Screening crystals that contain copper for a given Grüneisen parameter

Which of these 9 crystals that contain copper comes to a Grüneisen parameter of 2.15, within 0.06? Each is calculated in turn with PET-OMAD-S using UPET 0.3.1. The candidates and their bulk moduli, as found in earlier calculations, are these:

```
candidate   structure  bulk modulus (GPa)
GaCuSe2         I-42d                66.9
Cu3Au      Cu3Au type               151.1
CuBS2           I-42d               121.8
TaCu3Te4        P-43m                32.5
Y4CuIr3         Im-3m               117.7
NiCuSn         I4/mmm               129.4
CuPdSb2         P-3m1                96.5
TiAlCuIr        F-43m               178.7
BaSrCu4O4       I-4m2                75.2
```

Earlier results for crystals that contain copper show that those with a higher bulk modulus mostly have a larger Grüneisen parameter. This guides the choice among the candidates. The first candidate is GaCuSe2, with a Grüneisen parameter of 0.89. Too low. The next candidate should have a higher bulk modulus, so we take Cu3Au (151.1 GPa). Its result is 2.53. A straight line through the last two results puts the target at a bulk modulus of about 131.6 GPa. Of the remaining candidates, NiCuSn comes nearest, with 129.4 GPa, and it gives 1.98. No crystal meeting the condition was found in three runs. Taken together with the guiding rule, the results narrow the wanted bulk modulus to the interval between 129.4 GPa and 151.1 GPa. The untried candidates all lie outside it, so the search ends. The closest value obtained was 1.98, for NiCuSn.